Calculations with rigid-ion Morse in LAMMPS are used to find the strain along [0001] under uniaxial stress at which Mg2Zn3O5 (R3m) has a mean nearest-neighbour distance of 1.9633 Å, to within 0.0004 Å. No settings other than -3, -2, -1 and 0 % were considered in the runs.

At 0 %, the first run yields 1.9664 Å. It is known that stretching a crystal usually moves its atoms apart. As the current value is too high, −2 % is run next and gives 1.9606 Å. Linear estimation from the last two results gives about −1.1 %. At −1 %, the nearest setting available, 1.9635 Å is obtained. The target is thus met within the tolerance after three runs.